**Reaching a target density of states near the Fermi level in LuOs2Si2 (I4/mmm) by varying the biaxial strain in the (100) plane**

The question: at which biaxial strain in the (100) plane does the density of states near the Fermi level of LuOs2Si2 (I4/mmm) reach 0.612 states/eV per atom, within 0.005 states/eV per atom? Calculations with PBEsol in VASP answer it. Only the settings -3, -1.5, 0, +1.5 and +3 % are open to us.

The search starts at 0 %, which gives 0.579 states/eV per atom. Too low so far. We cannot yet tell which way to move. The second run, at -1.5 %, yields 0.568 states/eV per atom. By a linear estimate, the target lies at about +4.5 %. The nearest setting available is +3 %, which yields 0.622 states/eV per atom. Fitting a straight line to the last two runs gives about +2.2 %. So the next run is at +1.5 %. It gives 0.596 states/eV per atom. Consider the neighbours +1.5 % and +3 %. One result lies below 0.612 states/eV per atom, the other above. Both lie outside the tolerance. The closer of the two is +3 %, at 0.622 states/eV per atom. Drawing a straight line between them gives about +2.4 % for the target.